# Which of the crystals that contain oxygen has the wanted maximum zone-centre phonon frequency without LO shift

From 10 crystals that contain oxygen, find one with a maximum zone-centre phonon frequency without LO shift of 997 cm⁻¹, to within 9 cm⁻¹. Candidates are calculated singly with PBEsol in the unnamed plane-wave code. The mean nearest-neighbour distance of each candidate is known from earlier calculations:

| candidate | mean nearest-neighbour distance (Å) |
|---|---|
| BaSrTi2O6 (Fm-3m) | 2.13 |
| CaV2O6 (C2/m) | 1.77 |
| BaMoO4 (I4_1/a) | 1.93 |
| HfO2 (Pbcn) | 2.03 |
| AlGa2InO6 (P-3m1) | 1.96 |
| TeO2 (P2_12_12_1) | 1.89 |
| SiGe6O8 (F-43m) | 1.83 |
| Hf3WO8 (Immm) | 2.03 |
| Ba2ZrSnO6 (Fm-3m) | 2.24 |
| Ba2SiO4 (I4/mmm) | 2.07 |

For crystals that contain oxygen, earlier results suggest that a larger mean nearest-neighbour distance mostly comes with a lower maximum zone-centre phonon frequency without LO shift. The candidates are picked with this in mind. For AlGa2InO6, the first candidate, the calculation gives 677 cm⁻¹. That is too low, so a crystal with a smaller mean nearest-neighbour distance comes next: CaV2O6, with a mean nearest-neighbour distance of 1.77 Å. It gives 993 cm⁻¹. Since this result meets the target within the tolerance, this crystal is the answer.